**Pressure and the lattice parameter a of TaW3S8 (Pmm2)**

For TaW3S8 (Pmm2), the question was at which pressure its lattice parameter a would equal 3.157 Å, within 0.003 Å. It was answered with PBE+D3(BJ) calculations run in VASP 6.6.1. Only 0, 2, 4 and 8 GPa were available as settings for the runs.

A first run was made at 0 GPa, giving 3.192 Å. The value so far was too high. Since pressure usually shortens the lattice parameters, the next run used 4 GPa, which gave 3.157 Å. Since this lay within the tolerance, the search was complete.